For Si5GeC4 (P3m1), the aim is to find the pressure at which the density becomes 3.650 g/cm³, within 0.020 g/cm³. This was done with PBEsol, using the unnamed plane-wave code. I should say that runs are possible at 0, 4, 8 and 12 GPa and at nothing in between.

I started at 0 GPa, which gave 3.518 g/cm³. The value so far is too low. Since pressure raises the density, the next setting belongs on the side that corrects this, so I tried 8 GPa, which gives 3.812 g/cm³. A straight line through the last two runs reaches the target at about 3.6 GPa. The nearest setting available is 4 GPa, which gave 3.653 g/cm³. With 3.653 g/cm³ at 4 GPa, the target is met. In all, this took three runs.